This search looked among 14 crystals that contain oxygen for one with a density of 5.3 g/cm³, within 0.2 g/cm³. Candidates were calculated one after another using WC in SIESTA 5.4.2. The table below gives the known mean atomic mass of each candidate.

| candidate | mean atomic mass (u) |
|---|---|
| SrCuO2 (Cmcm) | 46 |
| BaAu2O2 (I4_1/amd) | 113 |
| PbTiO3 (I4/mcm) | 61 |
| SiO2 (P6_3/mmc) | 20 |
| Na2TiWO6 (P4/mmm) | 37 |
| HfNb2Pb3O9 (Cmmm) | 75 |
| Sr2MnCoO5 (P4/mmm) | 41 |
| BaGeO3 (cubic perovskite) | 52 |
| ZrGeO4 (Cmmm) | 38 |
| Au2BrO3 (R-3m) | 87 |
| KBa2Bi3O9 (P-3m1) | 72 |
| InCu3O2 (R-3m) | 56 |
| Ba2MnCoO5 (P4/mmm) | 52 |
| Ba2SrCaO8 (Immm) | 44 |

The choice of the next candidate was guided by earlier results for crystals that contain oxygen: in these, a higher mean atomic mass was mostly found together with a higher density.

The search began with Au2BrO3, whose density came out as 8.8 g/cm³.

The result was above the target, and the next candidate was chosen with a lower mean atomic mass. This was SrCuO2 (46 u), which gave 5.4 g/cm³.

With this, the crystal matching 5.3 g/cm³ had been found, after two runs.